We determine, through calculations with PBE+D3 in SIESTA, the biaxial strain in the (010) plane at which the minimum direct gap of Cd2B2O5 (P-1) equals 2.451 eV within 0.007 eV. The crystal structures used here had been relaxed beforehand with a different method, PBE. Because the runs could be performed only at 0, +0.5, +1 and +1.5 %, the search for the wanted value is restricted to these settings.

We begin at 0 %, which yields 2.502 eV. With the first run at a limit of the range and its value too high, the search could move in one direction only. It turned next to +0.5 %, and the result was 2.469 eV. A straight line through the last two runs reaches the target at about +0.77 %. The nearest available setting is +1 %, which gives 2.436 eV. Between +0.5 % and +1 %, two neighbouring settings, the result crosses 2.451 eV, but neither value is close enough to count. The best available is +1 %, which gives 2.436 eV. Interpolating linearly between the two suggests that the target would be met at about +0.77 %.